Which of 12 scandium-doped crystals that contain oxygen has a maximum gap near the Fermi level of 3.722 eV, within 0.070 eV? Candidates are calculated one at a time with PBE in Quantum ESPRESSO.

The following table gives the change in volume per atom of every candidate. These values come from earlier calculations.

```
candidate  crystal structure                      defect  change in volume (%)
Y2O3                    Ia-3  Sc-doped, cell of 40 atoms                 -1.31
CaSnO3      cubic perovskite  Sc-doped, cell of 40 atoms                  0.68
ZrHfO4                  Cmmm  Sc-doped, cell of 24 atoms                  0.23
Al2GaInO6                 R3  Sc-doped, cell of 40 atoms                  1.24
HfZn2O4               spinel  Sc-doped, cell of 28 atoms                 -0.73
TiZnO3                   R-3  Sc-doped, cell of 40 atoms                  0.93
Ba2ZrTiO6              Fm-3m  Sc-doped, cell of 40 atoms                  1.87
Zr3HfO8                 Amm2  Sc-doped, cell of 24 atoms                 -0.11
HfSi2SnO8              I-4m2  Sc-doped, cell of 48 atoms                  0.26
Ba2HfTiO6             P4/mmm  Sc-doped, cell of 40 atoms                  1.78
BaZrO3      cubic perovskite  Sc-doped, cell of 40 atoms                 -0.04
ZrHf2TiO8              I-42m  Sc-doped, cell of 48 atoms                 -0.03
```

The choice was guided by earlier results for scandium-doped crystals that contain oxygen, in which a larger change in volume per atom mostly comes with a smaller maximum gap near the Fermi level.

1. The first candidate is Sc-doped Ba2HfTiO6, with a maximum gap near the Fermi level of 2.365 eV.
2. Since the value is too low, the next candidate should have a smaller change in volume per atom. Sc-doped ZrHfO4 (0.23 %) is chosen and gives 3.697 eV.

With this result the search is complete: this crystal is the one required.